### Finding the biaxial strain in the (0001) plane that gives YOs2 (P6_3/mmc) a chosen density of states near the Fermi level

The target is a density of states near the Fermi level of 0.780 states/eV per atom for YOs2 (P6_3/mmc). A deviation of up to 0.010 states/eV per atom is acceptable. We change the biaxial strain in the (0001) plane and calculate with r2SCAN in GPAW 26.7.0. Keep in mind that only a few settings are available. They are -4.5, -3, -1.5 and 0 %.

At 0 %, the first calculation yields 0.867 states/eV per atom. The first run sat at one end of the range of settings, and its result came out too high. That leaves settings on one side only. The next run, at -3 %, gives 0.701 states/eV per atom. A straight line through the two latest points crosses the target at roughly -1.6 %. So we go to -1.5 %, the nearest setting. This gives 0.775 states/eV per atom. The result is close enough to the target of 0.780 states/eV per atom. We can stop the search now.